The goal is a lattice parameter c of 4.0966 Å for Sr2ZrSnO6 (P4/mmm), within 0.0050 Å, by adjusting the pressure. The runs below were done with PBEsol in GPAW. Only the following settings can be run: 0, 3, 6, 9 and 12 GPa.

A first run at 3 GPa comes out at 4.0835 Å.

So far the result is too low, and because pressure usually shortens the lattice parameters, the search moves to 0 GPa. That run gives 4.1084 Å.

No setting hits the target. The target of 4.0966 Å lies between the results for 0 GPa and 3 GPa, which are neighbouring settings, but neither result is within tolerance. The closest is 0 GPa, with 4.1084 Å. A straight line between the two results reaches the target at about 1.4 GPa.